Searching among crystals of space group I4/mcm that contain carbon for a given volume per atom

Which of the 10 crystals of space group I4/mcm that contain carbon has a volume per atom of 9.44 Å³, within 0.10 Å³? We calculate the volume per atom of one candidate after another with PBE in VASP. For each candidate, the mean atomic mass is known in advance, as the following table shows.

\begin{tabular}{lr}
\hline
candidate & mean atomic mass (u) \\
\hline
Co5SiC2 & 43 \\
GaFe5C2 & 47 \\
VFe4PC2 & 41 \\
Cr4PdPC2 & 46 \\
PbB2C2 & 51 \\
Mn4CoPC2 & 42 \\
MnCr2GeC & 49 \\
MnNi4SiC2 & 43 \\
Fe4AuPC2 & 59 \\
MnOs4PC2 & 109 \\
\hline
\end{tabular}

For crystals of space group I4/mcm that contain carbon, earlier results indicate that the mean atomic mass and the volume per atom mostly rise together, with a higher mean atomic mass going with a larger volume per atom. We let this guide the search.

Beginning with PbB2C2, we find a volume per atom of 12.51 Å³.

That is too high, so the next candidate should have a lower mean atomic mass: VFe4PC2, with 41 u, which gives 9.44 Å³.

This crystal satisfies the target of 9.44 Å³, which ends the search.